### Search over share of Sb replaced by Bi for a target band gap in B2SbAs (P-4m2)

Goal: a band gap of 0.59 eV (within 0.02 eV) for B2SbAs (P-4m2), reached by changing the share of Sb replaced by Bi. Calculations were done with PBE in VASP 6.6.1. Calculations could be set up at 0, 25, 50, 75 and 100 % and at no other settings.

At 0 %, the first calculation gave 0.83 eV. After the first run at the end of the range gave too high a value, the only settings left were on one side of it. We ran 50 % next. The result was 0.59 eV. The value was within the tolerance, so we stopped after two runs.